### Matching a set entropy at 298 K: survey of crystals of space group P-43m that contain antimony

Which of 10 crystals of space group P-43m that contain antimony has an entropy at 298 K of 39 J/(K·mol of atoms), within 1 J/(K·mol of atoms)? Candidates are calculated one by one, using PET-OMAD-S in UPET 0.3.1. The volume per atom of each candidate is known from earlier calculations and is listed below.

```
candidate    volume per atom (Å³)
Mg4Ag3PdSb4                 22.00
In4SbP3                     27.50
Nb3VFe4Sb4                  16.71
TaNb3Ru4Sb4                 19.13
Mg4Cu4Sn3Sb                 19.37
Ta3NbRu4Sb4                 19.14
In3BSb4                     29.57
Al3GaSb4                    28.99
GaIn3Sb4                    32.99
Ga4SbP3                     22.01
```

Past results for crystals of space group P-43m that contain antimony suggest that a larger volume per atom mostly means a higher entropy at 298 K, and this is used to guide the search. We began with Ga4SbP3, which gives 30 J/(K·mol of atoms). The value falls short of the target. We therefore moved to GaIn3Sb4, whose volume per atom is larger at 32.99 Å³, and obtained 43 J/(K·mol of atoms). From the last two results, a linear estimate puts the target at a volume per atom of roughly 29.61 Å³. Among those left, In3BSb4 is nearest with 29.57 Å³. It yielded 39 J/(K·mol of atoms). This crystal meets the requirement, and no further candidates need checking.